At what biaxial strain in the (0001) plane does the Fermi velocity of Cu2AsCl (P3m1) come to 4.67 ×10⁵ m/s, within a tolerance of 0.02 ×10⁵ m/s? Calculations with PBEsol in VASP 6.6.1 are used to find out. Calculations for this entry are available only at -1, 0, +1 and +2 %.

Starting at 0 %, the calculation gives 4.99 ×10⁵ m/s.

The value is too high so far, and with a single data point the direction is not yet known. The second run, at +1 %, comes out at 4.83 ×10⁵ m/s.

Taking a straight line through the previous two runs, the target falls at about +2.0 %, and the closest setting that can be used, +2 %, produces 4.67 ×10⁵ m/s.

This meets the target of 4.67 ×10⁵ m/s within the tolerance, and the search is complete.

For reference, every run mentioned so far appears below, in the sequence in which it was performed.

<table>
<tr><th>strain (%)</th><th>mean Fermi velocity (×10⁵ m/s)</th></tr>
<tr><td>0</td><td>4.99</td></tr>
<tr><td>1</td><td>4.83</td></tr>
<tr><td>2</td><td>4.67</td></tr>
</table>